Calculations with PBEsol in GPAW are used to determine the share of N replaced by P at which AlB2N3 (I-4m2) has a mean nearest-neighbour distance of 1.7190 Å, within 0.0050 Å. Because the runs were restricted to 0, 16.7, 50, 83.3 and 100 %, intermediate settings are not considered here.

The search begins at 50 %, where the result is 1.7304 Å.

A second run at 100 % serves to find the direction, as the first value is too high. This run yields 2.0563 Å.

Reversing direction after the wrong step, the next run is made at 16.7 % and yields 1.7041 Å.

The target 1.7190 Å falls between the results for 16.7 % and 50 %, which are adjacent settings. Both miss the tolerance. Closest: 50 %, at 1.7304 Å. A straight line between the two results crosses the target near 36 %.